**Matching a required net spin moment per atom within crystals of three elements**

This entry searches 10 crystals of three elements for a net spin moment per atom of 0.8 μB within 0.1 μB, calculating one candidate at a time by revPBE in GPAW 26.7.0. The structures used here had been relaxed beforehand with PBE, not with the method of the calculations themselves.

The density of states near the Fermi level of each candidate is known from earlier calculations and is listed below.

```
candidate,structure,DOS within 0.2 eV of the Fermi level (states/eV per atom)
Co2NiIr,Pmmm,1.51
Hf2TiSe6,Immm,0.54
AlFeNi2,P4/mmm,0.80
CdCu3O4,P3m1,0.98
Fe2CoPd,P-6m2,1.22
MnCoPd2,Pmmm,0.81
MnCo2Pt,P4mm,1.14
Mn3AlC,Pm-3m,0.74
GaFe2Co,P4/mmm,0.72
VBO3,R-3c,0.41
```

Earlier results for crystals of three elements show that those with a higher density of states near the Fermi level mostly have a larger net spin moment per atom, and I use this to guide the choice.

1. A first calculation, for MnCo2Pt, gives a net spin moment per atom of 1.7 μB.
2. To bring the value down I take Mn3AlC, whose density of states near the Fermi level of 0.74 states/eV per atom is lower. It yields 0.8 μB.

With this result the crystal matches the target, and I stop.